Question: at which biaxial strain in the (0001) plane does the mean nearest-neighbour distance of Al2S3 (R-3c) reach 2.394 Å, within 0.004 Å? The answer is obtained from PBEsol calculations in GPAW. Calculations are available only at -3, -1.5, 0, +1.5 and +3 %.

The search begins at 0 % with a result of 2.373 Å.

The result is too low. The next setting, +3 %, was taken on the side indicated by the fact that stretching a crystal usually moves its atoms apart. It gave 2.418 Å.

A straight line through the last two results puts the target near +1.4 %. At +1.5 %, the nearest setting available, the value is 2.395 Å.

The deviation from the target 2.394 Å is within the tolerance, so the search stops here.